### On the share of Al replaced by Ga required for a given Poisson's ratio of Al3InO6 (R3)

To find the share of Al replaced by Ga at which Al3InO6 (R3) has a Poisson's ratio of 0.276 (within 0.002), I ran a series of SevenNet-l3i5 calculations in SevenNet 0.13.0. It should be said that the calculations are restricted to 0, 33.3, 66.7 and 100 %.

At 33.3 %, the calculation gives 0.282.

Because the result is too high and the trend is not yet known, I ran a second calculation at 0 %. The result was 0.277.

With the result inside the tolerance, the search stops at this point.